### Which of the crystals of four elements meets a target formation energy?

From a pool of 10 crystals of four elements, one candidate at a time is calculated with PBE in VASP 6.6.1, with the goal of finding a formation energy of -0.56 eV/atom to within 0.09 eV/atom.

For each candidate, the mean nearest-neighbour distance is already available from earlier calculations and is reported below.

| candidate | structure | mean nearest-neighbour distance (Å) |
|---|---|---|
| Hf3W3CN5 | P3m1 | 2.20 |
| KSrNb2O6 | P4/mmm | 2.18 |
| MnAl9CdMo | P-6m2 | 2.64 |
| Rb2Al2Bi2O7 | P-3m1 | 2.03 |
| Zr2ZnInPd | Cmmm | 2.74 |
| Lu4MgZnPd2 | R-3m | 2.98 |
| AlIn4Sb3As2 | R3m | 2.71 |
| TaNbVC3 | Imm2 | 2.17 |
| TiSiSnO6 | P1 | 1.73 |
| MgZn2HgS4 | P3m1 | 2.41 |

For crystals of four elements, earlier data suggest that the formation energy is mostly higher where the mean nearest-neighbour distance is larger, which is used to direct the search. We begin with KSrNb2O6, for which the formation energy is -2.76 eV/atom. As this falls short of the target, a crystal with a larger mean nearest-neighbour distance is chosen next: Lu4MgZnPd2, with 2.98 Å, which gives -0.55 eV/atom. This crystal thus satisfies the target, and the search ends after two runs in total.